At which biaxial strain in the (0001) plane does the density of Ta2NbV3N6 (P-6) reach 8.828 g/cm³, within 0.020 g/cm³? I answer this with r2SCAN calculations in VASP. The settings I can compute are limited to 0, +1, +2 and +3 %.

At 0 %, the result is 9.120 g/cm³. So far the result is too high. Because stretching a crystal usually lowers its density, the next run used +1 %. It gives 8.980 g/cm³. A linear estimate from the two latest runs gives about +2.1 %. The closest setting I can use is +2 %. It gives 8.840 g/cm³. This result lies within the tolerance of the target, and I stop after three runs.